The lattice parameter b of BaLiP (P6_3/mmc) as a function of share of Ba replaced by Sr, and where it meets the target

The question is at which share of Ba replaced by Sr the lattice parameter b of BaLiP (P6_3/mmc) reaches 7.6410 Å, to within 0.0100 Å. We answer it by calculation with LDA in GPAW 26.7.0. We should keep in mind that runs can only be made at the following settings: 0, 25, 50, 75 and 100 %.

A first run at 100 % yields 7.4518 Å. The first run used a setting at one end of the available range, and its value came out too low. Only settings on one side remain, so the next run uses 75 %. It gives 7.5232 Å. From a linear estimate based on the last two runs, the target should lie near 34 %. The run at 25 %, as close as the settings allow, gives 7.6439 Å. With this the target of 7.6410 Å is reached within the tolerance, and the search ends after three runs.